The goal here is to find, among 14 crystals of two elements, one with a maximum zone-centre phonon frequency without LO shift of 637.0 cm⁻¹, within 20.0 cm⁻¹. Candidates were calculated one after another with vdW-DF-cx in SIESTA.

Below, each candidate is listed with its mean nearest-neighbour distance as found in earlier calculations.

```
candidate,structure,mean nearest-neighbour distance (Å)
K3Sb,P6_3/mmc,3.5162
Cu2O,Pn-3m,1.8438
LaAs,rock salt,3.0729
RhIr,P4/mmm,2.6945
TaSn,P6_3/mmc,2.7405
NiSe2,CdI2 type,2.4147
Co2Ag,CdI2 type,2.4584
HfN,rock salt,2.2598
LiI,wurtzite,2.7965
NaAu2,cubic Laves,2.9454
Ag2O,Pn-3m,2.0584
WO3,P6/mmm,1.9106
BaIn,CsCl type,3.6418
GaGe,zinc blende,2.4978
```

Among crystals of two elements, a larger mean nearest-neighbour distance has mostly gone with a lower maximum zone-centre phonon frequency without LO shift in earlier results, and the search uses this.

First in line is NiSe2. Its maximum zone-centre phonon frequency without LO shift is 274.3 cm⁻¹. Below the target, so the search turns to a smaller mean nearest-neighbour distance. For Cu2O, with a mean nearest-neighbour distance of 1.8438 Å, the result is 648.0 cm⁻¹. The search is finished: this is the crystal that was sought, found after two runs.